We want a phonon-limited electron mobility at 300 K normal to the strained plane of 104.29 cm²/(V s) for MgZnO2 (P3m1), within 3.00 cm²/(V s). The setting to change is the biaxial strain in the (0001) plane. All runs are PBEsol calculations in Quantum ESPRESSO. Mobilities combine HSE06 bands (VASP) with GGA electron–phonon couplings (Quantum ESPRESSO). Only a fixed set of settings can be used. These are -2, -1, 0, +1 and +2 %.

Our first calculation is at 0 %. It yields 135.82 cm²/(V s). This lies above the target. A second run at -2 % shows the direction. It gives 158.56 cm²/(V s).

A linear estimate puts the target at about +2.8 %. We choose the nearest setting, +2 %. The run gives 103.77 cm²/(V s). It is within the tolerance. So three runs were enough to reach the target.

Each run is shown below, in the order in which it was made.

```
strain (%)  phonon-limited electron mobility at 300 K normal to the strained plane (cm²/(V s))
0                                                                                       135.82
-2                                                                                      158.56
2                                                                                       103.77
```